The share of P replaced by Br is sought at which the maximum gap near the Fermi level of ZnSnP2 (I-42d) comes to 0.678 eV, to within 0.040 eV. Runs use DD-r2SCANH with VASP. The geometries were relaxed with HSE06 prior to these calculations. The answer is limited to the computed settings, which are 0, 5, 12.5 and 25 %.

Starting at 5 %, the run gives 1.120 eV. Above target, direction unknown: a run at 12.5 % gives 0.782 eV. The change was in the right direction but too small. A run further on, at 25 %, gives 0.686 eV. This is within the tolerance of the target, and the search ends after three runs.